# Pressure needed to reach a target density in Al3Ga2InN6 (Cm)

The task is to find the pressure at which Al3Ga2InN6 (Cm) has a density of 5.15 g/cm³, to within 0.02 g/cm³. The calculations use MACE-MPA-0 in MACE. For this question, results exist at 0, 4, 8 and 16 GPa only.

A first calculation at 0 GPa yields 4.91 g/cm³.

Because pressure raises the density, a result that is too low tells us which side to search on. The next run uses 8 GPa and gives 5.14 g/cm³.

That result is close enough to the target of 5.15 g/cm³, and no further runs are needed.